The task: find the pressure at which Sc2AlInN4 (Imma) has a lattice parameter b of 8.86 Å, give or take 0.01 Å. Each trial is a PET-OMat-S calculation run in UPET 0.3.1. Only the settings 0, 3, 6 and 9 GPa are open to us, so we work with these.

We start at 9 GPa. The result is 8.78 Å. So far the result is too low. Here it helps that pressure usually shortens the lattice parameters. Following that, we move to 6 GPa, which gives 8.82 Å. Using a linear estimate through the last two points gives about 3.0 GPa. The nearest setting is 3 GPa, and there the value is 8.85 Å. The result falls within the tolerance, so the search is finished after three runs.